Which pressure gives Ta2C (CdI2 type) a basal-plane phonon-limited resistivity at 300 K of 13.7 μΩ cm, within 0.1 μΩ cm? This is found by calculation, with r2SCAN in the unnamed plane-wave code. Calculations are limited to 0, 3, 6 and 9 GPa.

The search begins at 0 GPa, which gives 15.3 μΩ cm. 6 GPa comes next and gives 14.2 μΩ cm. The opening run, made at the end of the range, came out too high, which left only one direction to search. On a linear estimate the target lies at about 8.7 GPa. The nearest setting that can be used is 9 GPa. It gives 13.7 μΩ cm. This is close enough, and the search ends.

Table of runs, in order of calculation.

```
pressure (GPa)  basal-plane phonon-limited resistivity at 300 K (μΩ cm)
0                                                                  15.3
6                                                                  14.2
9                                                                  13.7
```